# Setting the volume per atom of NbC (zinc blende) by adjusting the strain along [111] under uniaxial stress

We want the strain along [111] under uniaxial stress at which NbC (zinc blende) has a volume per atom of 13.840 Å³, give or take 0.005 Å³, and find it with PBEsol in VASP 6.6.1. The runs are restricted to -0.75, 0, +0.75 and +1.5 %. No other settings can be used.

At 0 %, the first value obtained is 13.809 Å³.

The value so far is too low. Since stretching a crystal usually gives it more volume, the next run moves to +0.75 %, which gives 13.841 Å³.

The result lies within the tolerance, which ends the search after two runs.

Interpolated between the runs, the setting for exactly 13.840 Å³ is about +0.727 %.